Finding a match for a given mean nearest-neighbour distance in crystals of space group Cc

Search among 12 crystals of space group Cc for a mean nearest-neighbour distance of 1.82 Å, tolerance 0.03 Å. Method: CHGNet 0.3.0 in the chgnet package, one candidate per run.

For every candidate, the mean atomic mass is known in advance. It is given below.

```
candidate  mean atomic mass (u)
AlB2N3                     15.1
Si3GeC2                    30.2
Si5GeN8                    23.2
Si3Ge3N8                   29.6
Ge2N2O                     37.9
Ga2S3                      47.1
ZnP2O6                     24.8
Cu2GeS3                    49.3
SiGe                       50.4
Mg2CdS3                    42.9
Al2Se3                     58.2
SiO2                       20.0
```

Earlier results on crystals of space group Cc are used here. In that group, the mean nearest-neighbour distance is mostly larger where the mean atomic mass is higher. Start: Al2Se3, with a mean nearest-neighbour distance of 2.38 Å. Too high. Next is a crystal with a lower mean atomic mass: Ge2N2O, at 37.9 u. It gives 1.81 Å. This is the crystal in question, and the search is done.